## Matching a desired density within a set of crystals of space group C2/m

Which of 10 crystals of space group C2/m reaches a density of 5.14 g/cm³, within 0.20 g/cm³? To answer this, I computed the density of one candidate at a time with rSCAN in VASP.

The following table lists the mean atomic mass, already known for every candidate.

```
candidate	mean atomic mass (u)
Zr7NbN8	52.7
AlInO3	38.0
Hf7NbN8	90.9
CdPb3Se4	131.2
Li2AlGaO4	21.8
GaInO3	46.5
Nb2As3	82.1
Ti7NbN8	33.8
Nb3CN2	53.1
Ta2As3	117.3
```

I chose candidates using a trend seen in earlier results for crystals of space group C2/m: those with a higher mean atomic mass mostly also have a higher density.

1. My first calculation was for Nb3CN2, giving 7.93 g/cm³.
2. The value exceeds the target. I therefore chose a candidate with a lower mean atomic mass, namely Li2AlGaO4 (21.8 u), and obtained 4.32 g/cm³.
3. Drawing a straight line through the two most recent points, I expect the target at a mean atomic mass of roughly 28.9 u. I therefore calculated Ti7NbN8, whose mean atomic mass of 33.8 u is the closest left, and obtained 5.81 g/cm³.

The search did not yield a crystal with the target value of 5.14 g/cm³. From the trend in my results and the rule I followed, the mean atomic mass of such a crystal should lie between 21.8 u and 33.8 u, but no candidate that I have not yet computed falls there. The closest was Ti7NbN8, with 5.81 g/cm³.